## How the biaxial strain in the (100) plane can be chosen to give HfTi3N4 (C2/m) a required strain normal to the plane

We wish to determine the biaxial strain in the (100) plane that brings the strain normal to the plane of HfTi3N4 (C2/m) to 1.008 %, to within 0.200 %. The calculations are made in tblite 0.8.0 with GFN1-xTB. The calculations can be carried out only at the following settings: -2.4, -1.2, +1.2 and +2.4 %.

We begin at -2.4 % and obtain 2.073 %.

The value so far is too high. We know that a crystal that is stretched in a plane usually gets thinner across it, so the next setting to try is +1.2 %. It gives -0.992 %.

If we draw a straight line through the last two runs, it meets the target at roughly -1.1 %. We therefore take the nearest available setting, -1.2 %, and obtain 1.019 %.

Since this value is close enough to the target of 1.008 %, the search is complete. It took three runs.